We want the minimum direct gap of GaAlN2 (P3m1) to come to 2.950 eV, within 0.005 eV, and ask which strain along [11-20] under uniaxial stress achieves this. The answer comes from PBEsol calculations in Quantum ESPRESSO. Before these calculations, the structures were relaxed with a different method, LDA. We can carry out runs at -2.25, -1.5, -0.75 and 0 % and at no other settings.

The first run, at 0 %, gives 2.984 eV.

Starting at an end of the range gave a value that was too high. That leaves a single direction to search in, and the next choice is −0.75 %. It yields 2.961 eV.

The result has moved towards the target without reaching it, so we go further, to −1.5 %, and find 2.934 eV.

No available setting meets the tolerance. The neighbours −1.5 % and −0.75 % bracket 2.950 eV, yet both miss it by too much. The best we can offer is −0.75 %, which gives 2.961 eV. Interpolating linearly between them puts the target at roughly −1.06 %.